La2O3 (P-3m1): the share of La replaced by Y is sought at which the maximum zone-centre vibration frequency equals 604.9 cm⁻¹ within 4.0 cm⁻¹. Runs use r2SCAN in the unnamed plane-wave code. The available settings are limited to 0, 25, 50, 75 and 100 %.

The first run, at 50 %, gives 562.1 cm⁻¹.
The value is too low, and one run does not show the direction. A second run at 25 % gives 546.5 cm⁻¹.
The value moved away from the target, so the next run is on the other side, at 75 %. It gives 590.5 cm⁻¹.
From a straight line through the two latest results, the target is expected near 91 %. At 100 %, the nearest setting available, the result is 602.8 cm⁻¹.
This meets the target. Result: 100 %, 602.8 cm⁻¹, after four runs.

All runs described above are listed below in the order performed.

\begin{tabular}{lr}
\hline
share replaced (\%) & max. vibration at Γ (cm⁻¹) \\
\hline
50 & 562.1 \\
25 & 546.5 \\
75 & 590.5 \\
100 & 602.8 \\
\hline
\end{tabular}